This report tracks a search: we vary the pressure for Sn3As2 (Pn-3m) until its density reaches 5.32 g/cm³ within 0.01 g/cm³, calculating with PET-OMat-S in UPET 0.3.1. At present the workflow accepts just the settings 0, 0.5, 1 and 1.5 GPa.

We start at 1.5 GPa and get 5.51 g/cm³. The current value is too high, and pressure raises the density. The next run therefore uses 1 GPa and returns 5.46 g/cm³. The last two runs define a straight line that meets the target at roughly -0.40 GPa. We take 0 GPa, the nearest available setting, and obtain 5.32 g/cm³. This falls within the tolerance, which completes the search in three runs.